A search was made for the biaxial strain in the (010) plane at which the band gap of VReMo2S8 (Imm2) equals 0.35 eV to within 0.03 eV, using optB88-vdW as implemented in CP2K. The atomic positions and cell shapes had been optimized beforehand with r2SCAN+D3(BJ). Only the settings -2.4, -1.2, 0, +1.2 and +2.4 % can be examined, as the runs are restricted to these values.

The search begins at -2.4 %, where the value is 0.81 eV. With the first run placed at one end of the range of settings and its result too high, the remaining candidates all lay on one side, and the following run, at -1.2 %, gave 0.75 eV. Since the change was in the right direction but too small, a run at +1.2 % follows, which gives 0.36 eV. This lies within the tolerance, and the search ended there.